We seek, among 13 crystals of space group Pmm2 that contain arsenic, a crystal whose density is 5.39 g/cm³, to within 0.10 g/cm³. Candidates are calculated one after another with PBE+D3 in CP2K 2026.2. For each candidate, the mean atomic mass is known in advance, as listed below.

| candidate | mean atomic mass (u) |
|---|---|
| AlInAsP | 61.9 |
| In4B4Bi5As3 | 110.8 |
| Al3InSb2As2 | 73.6 |
| AlInAsN | 57.7 |
| In4B4As3P5 | 55.1 |
| GaIn5Bi5As | 147.0 |
| GaIn3As3N | 81.6 |
| Ca2Mg2As2IBr | 60.7 |
| Al2In4Sb3As3 | 91.9 |
| LiAgSnSbAs | 86.0 |
| AlInBiAs | 106.4 |
| AlGaIn2As3P | 72.8 |
| In4B4Sb5As3 | 83.5 |

Earlier results for crystals of space group Pmm2 that contain arsenic show that those with a higher mean atomic mass mostly have a higher density. This trend guides the choice of the next candidate.

1. The first candidate is Al2In4Sb3As3. Its density comes out as 5.04 g/cm³.
2. Since the value is too low, the next candidate should have a higher mean atomic mass. For In4B4Bi5As3 (110.8 u), the result is 7.12 g/cm³.
3. Too high a result points to a crystal with a lower mean atomic mass. The choice is AlInBiAs, with 106.4 u. It yields 5.76 g/cm³.

The rule that guided the search, together with the results obtained, points to a mean atomic mass between 91.9 u and 106.4 u. No candidate that remains untried has a mean atomic mass in this range. The search therefore ends here without a result. Of the crystals computed, Al2In4Sb3As3 came closest, with 5.04 g/cm³.